Finding the biaxial strain in the (11-20) plane that gives HgZnTe2 (R3m) the wanted mean nearest-neighbour distance

The task was to determine the biaxial strain in the (11-20) plane that brings the mean nearest-neighbour distance of HgZnTe2 (R3m) to 2.7408 Å within 0.0020 Å. I used PBEsol in SIESTA 5.4.2 for this. Runs are possible only at the following settings: -1, 0, +1 and +2 %.

The starting point was 0 %, where the result was 2.7292 Å. With the result too low, I relied on the fact that stretching a crystal usually moves its atoms apart. That points towards +1 %, which gave 2.7399 Å. At +1 % the value of 2.7399 Å meets the target of 2.7408 Å, and the search was complete after two runs.